Band gap of Si3N4 (P6_3/m) as a function of share of Si replaced by Ge

The question addressed here is at which share of Si replaced by Ge the band gap of Si3N4 (P6_3/m) comes to 3.783 eV, allowing a deviation of 0.200 eV. Calculations with GLLB-SC, run in GPAW 26.7.0, are used to answer it. The crystal structures used here had already been relaxed with PBEsol before these calculations were run. The settings available for runs are 0, 33.3, 50, 83.3 and 100 %, and each run uses exactly one of them.

The first run, at 50 %, gives 5.199 eV.

Being too high, this first value calls for a second run to find the direction. At 83.3 % the result is 4.180 eV.

According to a linear estimate based on the last two runs, the target is reached at about 96 %. The nearest available setting is 100 %, where the result is 3.666 eV.

This is within the tolerance of the target, so the search ended here after three runs.